Searching crystals of space group C2 for a crystal with a wanted minimum direct gap

Using Quantum ESPRESSO 7.5 with PBEsol, we calculate the minimum direct gap of 12 crystals of space group C2, one at a time, until one reaches 4.700 eV within 0.100 eV. From earlier calculations, the candidates have the following values of formation energy.

```json
[
  {"candidate": "AuAsP2S7", "formation energy (eV/atom)": -0.061},
  {"candidate": "Hf2SiGeO8", "formation energy (eV/atom)": -2.792},
  {"candidate": "Sc2Cu2SeS3", "formation energy (eV/atom)": -1.120},
  {"candidate": "SiSnSe4", "formation energy (eV/atom)": -0.245},
  {"candidate": "Ga4N3F3", "formation energy (eV/atom)": -1.201},
  {"candidate": "ScAlSi2O7", "formation energy (eV/atom)": -3.097},
  {"candidate": "ScGaSi2O7", "formation energy (eV/atom)": -2.828},
  {"candidate": "ZrSi2Ge3N8", "formation energy (eV/atom)": -0.668},
  {"candidate": "Si4GeSnO12", "formation energy (eV/atom)": -2.411},
  {"candidate": "ScInSi2O7", "formation energy (eV/atom)": -2.804},
  {"candidate": "SiSnS4", "formation energy (eV/atom)": -0.412},
  {"candidate": "Tl3Cu5O4", "formation energy (eV/atom)": -0.437}
]
```

Earlier results for crystals of space group C2 show that those with a higher formation energy mostly have a smaller minimum direct gap, which guides our choice among them.

1. Ga4N3F3 comes first, and its minimum direct gap is 1.414 eV.
2. Since the value falls short, we try ScAlSi2O7, whose formation energy is lower at -3.097 eV/atom. It gives 4.730 eV.

This crystal is the one we were looking for, and the search ends here after two runs.